Adjustment of biaxial strain in the (111) plane to set the density of ZnSe (zinc blende)

This section finds, by PBE calculations in VASP 6.6.1, the biaxial strain in the (111) plane at which the density of ZnSe (zinc blende) comes within 0.010 g/cm³ of 5.217 g/cm³. Calculations are available only at -2, -1, 0, +1 and +2 %.

Starting at -1 %, the value obtained is 5.144 g/cm³.

It is known that stretching a crystal usually lowers its density. As the value so far is too low, the search continued with -2 %. The result was 5.217 g/cm³. This meets the target within the tolerance. No further runs were made.